# The minimum direct gap of crystals of space group I-4 and the search for a match

The task is to find which of 8 crystals of space group I-4 has a minimum direct gap of 2.39 eV, give or take 0.10 eV. Each candidate is calculated in turn with MS2, using GPAW. These calculations start from structures that had already been relaxed, using PBEsol rather than the method applied here. The mean atomic mass needs no new calculation, since it is known for every candidate. Here it is.

```
candidate	mean atomic mass (u)
GaInCu2Se4	78.4
SiGeO4	27.5
TiSiO4	23.3
SnSiO4	35.1
AlGaCu2S4	44.0
Ga2HgSe4	93.7
Al4GaP5	33.3
GaCu2BS4	42.0
```

In earlier results for crystals of space group I-4, the mean atomic mass and the minimum direct gap have mostly moved in opposite directions, so that a higher mean atomic mass meant a smaller minimum direct gap. The search follows this trend.

The first candidate is AlGaCu2S4, whose minimum direct gap comes out at 1.57 eV.

The result is below the target. Turning to a crystal with a lower mean atomic mass, we pick Al4GaP5 (33.3 u) and get 2.43 eV.

The search stops at Al4GaP5, whose result of 2.43 eV meets the target, after two runs.